Among 12 crystals of space group P4/mmm that contain oxygen, a crystal with an elastic constant C44 of 78 GPa, within 3 GPa, was sought. Candidates were calculated one after another with SevenNet-l3i5 in SevenNet 0.13.0. Before the search, the formation energy of each candidate was known from earlier calculations. The values were these.

\begin{tabular}{lr}
\hline
candidate & formation energy (eV/atom) \\
\hline
TiAlBi2O6 & -1.981 \\
CaHf2PbO6 & -2.898 \\
SrHf2PbO6 & -2.953 \\
Ca2Ti2O5 & -2.889 \\
Ca6SiSnO2 & -1.550 \\
BaHf2PbO6 & -2.959 \\
SrHfAl2O6 & -2.908 \\
Sr2CaSn3O9 & -2.136 \\
Ba2ScBiO6 & -2.369 \\
Ba2TaAlO6 & -2.937 \\
Ca2TaAlO6 & -2.992 \\
La2AlRuO6 & -2.622 \\
\hline
\end{tabular}

Since earlier results for crystals of space group P4/mmm that contain oxygen had mostly paired a higher formation energy with a lower elastic constant C44, this relation was used to pick the next candidate.

The first candidate was Sr2CaSn3O9, with an elastic constant C44 of 71 GPa. This was too low, so a crystal with a lower formation energy came next: Ba2ScBiO6, with -2.369 eV/atom. It gave 64 GPa. The result for Ba2ScBiO6 moved away from the target, against the rule of thumb, so the formation energy was not all that counted. The search went on. Since the value was below the target, the search moved to a lower formation energy with La2AlRuO6, at -2.622 eV/atom, which gave 46 GPa. La2AlRuO6 did not follow the expected trend. Its result lay further from the target, showing that more than the formation energy mattered, and the search continued from there. A result that low called for a lower formation energy. The next candidate, Ca2TaAlO6, with a formation energy of -2.992 eV/atom, gave 80 GPa. Ca2TaAlO6 gave 80 GPa, which met the target of 78 GPa, and the search ended after four runs.